### Tuning the volume per atom of SiGe (R-3m) by biaxial strain in the (10-10) plane

I need the biaxial strain in the (10-10) plane at which SiGe (R-3m) has a volume per atom of 22.33 Å³, with a tolerance of 0.05 Å³. To find it I ran PBE calculations in the unnamed code at several settings. The settings open to me are 0, +1, +2 and +3 %. Nothing in between can be run.

The first run, at 0 %, gives 21.99 Å³. The value so far is too low. Since stretching a crystal usually gives it more volume, I moved to +1 %, which gave 22.34 Å³. This is close enough to the target of 22.33 Å³, and the search ends after two runs.